# Screening crystals that contain tungsten by minimum direct gap

Which of 10 crystals that contain tungsten has a minimum direct gap of 2.188 eV, within 0.040 eV? The minimum direct gap was calculated with r2SCAN+rVV10 in VASP, one candidate at a time. Below, each candidate is listed with its mean nearest-neighbour distance as found in earlier calculations.

| candidate | structure | mean nearest-neighbour distance (Å) |
|---|---|---|
| WGeO4 | P2/c | 1.857 |
| WMoTeSe3 | P3m1 | 2.568 |
| WO3 | P4/ncc | 1.822 |
| WMo3Te7Se | P3m1 | 2.694 |
| WO3 | P6/mmm | 1.904 |
| W2TeS3 | P3m1 | 2.468 |
| WMoSeS3 | Pm | 2.426 |
| WMo3Te6S2 | Imm2 | 2.618 |
| WTeSe | P6_3mc | 2.605 |
| WMo3O8 | Pmm2 | 2.028 |

Within crystals that contain tungsten, the mean nearest-neighbour distance and the minimum direct gap have mostly moved in opposite directions in earlier results: a larger mean nearest-neighbour distance, a smaller minimum direct gap. That helps decide where to look.

1. Starting with WMoTeSe3, the calculated minimum direct gap is 1.309 eV.
2. Too low, so we looked for a smaller mean nearest-neighbour distance. The choice is WGeO4, whose mean nearest-neighbour distance is 1.857 Å, and the result is 2.163 eV.

That matches the target of 2.188 eV, and the search ends with this crystal.